**Finding a crystal with the required effective electron mass among crystals of space group P4/mmm**

The effective electron mass is to be 0.877 mₑ, within 0.020 mₑ, for one of 11 crystals of space group P4/mmm. Candidates are calculated singly with PBE+D3(BJ), using GPAW. The following table lists the minimum direct gap for each candidate, taken from earlier calculations.

| candidate | minimum direct gap (eV) |
|---|---|
| K2SrH2Br2 | 2.97 |
| K2CdH2Br2 | 2.78 |
| Cs2CaH2Cl2 | 3.86 |
| K2ZnH2Br2 | 2.81 |
| K2CaH2Br2 | 3.56 |
| Rb3HI2 | 3.33 |
| Na3HI2 | 3.89 |
| Li5GaTeN2 | 0.68 |
| K2CaH2Cl2 | 3.52 |
| Rb2CaH2Cl2 | 3.71 |
| Na2CaH2Cl2 | 2.67 |

In earlier results for crystals of space group P4/mmm, the minimum direct gap and effective electron mass mostly rise together, a larger minimum direct gap going with a larger effective electron mass. This shapes the choice.

1. First, Na2CaH2Cl2: 0.624 mₑ.
2. Below target, so the next candidate has a larger minimum direct gap. This is K2CaH2Br2, at 3.56 eV, giving 0.829 mₑ.
3. The linear estimate for the minimum direct gap is about 3.77 eV. The nearest candidate left is Rb2CaH2Cl2 (3.71 eV), giving 0.887 mₑ.

The result agrees with the target of 0.877 mₑ within the tolerance, so this is the crystal sought.